For InTe (rock salt), we searched for the strain along [111] under uniaxial stress that brings the transverse strain to −0.949 %, allowing a deviation of 0.090 %, using r2SCAN-L as implemented in VASP. Runs are available at -2.4, -1.2, +1.2 and +2.4 % and at no other settings.

A first run at +1.2 % returns −0.446 %. The value so far is too high. Since a crystal that is stretched in one direction usually shrinks across it, the next run moved to +2.4 %, which gave −0.891 %. This meets the target of −0.949 % within the tolerance, which concludes the search.